**The density of crystals that contain copper: a screening**

This search goes through 14 crystals that contain copper to find a density of 6.559 g/cm³, within 0.200 g/cm³. We calculate the density with optB88-vdW in VASP 6.6.1 for one crystal at a time. The following table shows the mean atomic mass, known in advance for every candidate.

\begin{tabular}{lr}
\hline
candidate & mean atomic mass (u) \\
\hline
V7Cu (I4/mmm) & 52.5 \\
Cu2O (antifluorite) & 47.7 \\
Cu2HgGeTe2S2 (Fmm2) & 90.0 \\
Al2CuAg (P3m1) & 56.3 \\
MgCu2SiSe2S2 (Fmm2) & 50.2 \\
FeCu3 (Cu3Au type) & 61.6 \\
NiCu2Bi (Heusler) & 98.7 \\
ScCuSO (Pmm2) & 39.1 \\
TiCu (P4/nmm) & 55.7 \\
NiCu (R-3m) & 61.1 \\
CdCu (CsCl type) & 88.0 \\
Cu2O (Pn-3m) & 47.7 \\
In3Ni2Cu (Cmmm) & 87.6 \\
AlCuS2 (R3m) & 38.7 \\
\hline
\end{tabular}

Earlier results for crystals that contain copper show that those with a higher mean atomic mass mostly have a higher density, and this guides the choice of the next candidate.

For Cu2O (Pn-3m), the first candidate, the calculated density is 5.992 g/cm³. Since the value is too low, we choose V7Cu, with a higher mean atomic mass of 52.5 u. The calculation gives 6.646 g/cm³. This value meets the target of 6.559 g/cm³, so the search has found its crystal.